Finding the pressure at which Mg3Sb2 (P-3m1) reaches a target density

At which pressure does the density of Mg3Sb2 (P-3m1) reach 4.28 g/cm³, within 0.02 g/cm³? We answer this with PET-MAD-S 1.6 calculations in UPET. You can only run the calculation at the following settings: 0, 1, 2, 3 and 4 GPa.

At 2 GPa, the first calculation gives 4.20 g/cm³. At this point the result is too low, and pressure raises the density. The search therefore continues with 4 GPa, which yields 4.35 g/cm³. A straight line through the last two runs reaches the target at about 3.1 GPa. The nearest available setting is 3 GPa, which gives 4.28 g/cm³. This meets the target: at 3 GPa the result is 4.28 g/cm³, after three runs in total.